For FeTe2 (Pnnm), we look for the share of Te replaced by S at which the volume per atom comes to 20.37 Å³ within 0.40 Å³. All runs use PBEsol and are done in VASP 6.6.1. Runs can be done at 0, 25, 50, 75 and 100 %, but not at any setting in between or beyond.

The search begins at 25 %, with a result of 18.62 Å³.

We are below the target, and with only one run we cannot say which way to go. Trying 50 % gives 16.59 Å³.

A linear estimate from the last two runs points to about 3 %. We use 0 %, the nearest setting we can run, and obtain 20.37 Å³.

This lies within the tolerance, and we stop here after three runs.